The pressure at which the volume per atom of W4Si3Ge5 (Imm2) attains 13.7 Å³, within 0.1 Å³, was located by means of PET-OMAD-S calculations in UPET. Runs are available at 0, 5, 10 and 15 GPa and at no other settings.

We began at 0 GPa, which yielded 14.3 Å³. The current result was too high, and given that pressure lowers the volume per atom, the appropriate next setting was 5 GPa. This run returned 14.0 Å³. From a linear estimate through the last two runs, the target should be reached at roughly 10.0 GPa. At 10 GPa, the closest accessible setting, the value was 13.7 Å³. With this value inside the tolerance, the search was concluded.

All of the runs discussed so far are collected in the following table, in the sequence in which they were performed.

\begin{tabular}{lr}
\hline
pressure (GPa) & volume per atom (Å³) \\
\hline
0 & 14.3 \\
5 & 14.0 \\
10 & 13.7 \\
\hline
\end{tabular}